# Screening crystals of space group P4/mmm that contain oxygen by transverse speed of sound

A transverse speed of sound of 4.8 km/s, within 0.1 km/s, is wanted from one of 15 crystals of space group P4/mmm that contain oxygen. Calculations with MACE-MPA-0 in MACE 0.3.16 test the candidates one after another. From earlier calculations, the candidates have these volumes per atom:

```
candidate,volume per atom (Å³)
ZrPbSeO2,19.8
Ba2NbPbO6,16.2
KLaNb2O6,13.5
ZrAl2PbO6,10.6
RbHf2AlO6,14.6
ScRuBi2O6,13.1
Sr2VAsO6,12.2
RbHf2GaO6,14.8
Mg3ZnO4,9.8
BaSrTa2O6,13.7
Sr3Ru2SnO9,13.1
RbHf2InO6,15.4
LiLaSn2O6,13.5
Sr2TiIrO6,12.5
Hf2SnPbO6,14.3
```

Earlier results for crystals of space group P4/mmm that contain oxygen link the two properties: a larger volume per atom usually means a lower transverse speed of sound. We use this to choose.

KLaNb2O6 is tried first. Its transverse speed of sound is 3.4 km/s.

That is too low. So we take a crystal with a smaller volume per atom: Mg3ZnO4, at 9.8 Å³. It gives 4.8 km/s.

The target was 4.8 km/s, and this crystal meets it. We stop after two runs.